The aim is to find, among 10 crystals that contain cadmium, one with an effective electron mass of 0.260 mₑ, within 0.010 mₑ. Candidates are calculated one after the other with r2SCAN+D3(BJ) in GPAW 26.7.0.

From earlier calculations, the band gap is known for each candidate. The values are:

```
candidate   structure  band gap (eV)
RbKCd2F6        Fm-3m            3.8
K2CdI2F2       P4/mmm            3.1
BeCd2Se3         P3m1            1.5
CdI2           P6_3mc            2.7
MgCdPI           P3m1            0.8
CdI2         P4_2/nmc            2.6
MgCd3Se2S2       Cmm2            1.8
CdH2O2          P-3m1            2.3
Zn3CdCl8         R-3m            4.7
Zn2CdS3          P3m1            2.0
```

Among crystals that contain cadmium, a larger band gap has mostly gone with a larger effective electron mass in earlier results. The search uses this as a guide.

1. Run 1: RbKCd2F6, with an effective electron mass of 0.456 mₑ.
2. Above target, so the next candidate is Zn2CdS3, with a smaller band gap of 2.0 eV. It gives 0.184 mₑ.
3. The last two results define a straight line that reaches the target at a band gap of about 2.5 eV. The next candidate, CdI2 (P4_2/nmc) (2.6 eV), gives 0.266 mₑ.

This matches 0.260 mₑ within the tolerance. The search ends here.